The task: find the strain along [0001] under uniaxial stress that gives VO (R-3m) a uniaxial stress of −1.099 GPa, within 0.200 GPa. We use PBE in Quantum ESPRESSO. The available runs use -1, -0.5, +0.5 and +1 %, and nothing lies in between.

We start at −1 % and obtain −2.034 GPa. At this point the value is too low. The next run uses −0.5 %, because more stretching needs more tensile stress, and it gives −1.005 GPa. The search ends here, since the result matches −1.099 GPa within the tolerance.